Here we search for the biaxial strain in the (010) plane that gives MgZn3Cd2O6 (C222) a strain normal to the plane of 1.51 %, to within 0.20 %. The calculations are done with PET-MAD-S 1.6, using UPET 0.3.1. The settings available to us are limited to -1, -0.5, +0.5 and +1 %, so the search has to stay within these values.

As a starting point we choose +0.5 %, and the calculation gives -0.96 %. At this point the result is too low. Here a basic fact helps us: a crystal that is stretched in a plane usually gets thinner across it. Following it, we choose -0.5 % for the next run and obtain 0.68 %. A linear estimate from the last two runs puts the target at about -1.01 %. The nearest setting we can use is -1 %, which gives 1.47 %. With 1.47 % at -1 %, we have met the target of 1.51 %. The search took three runs.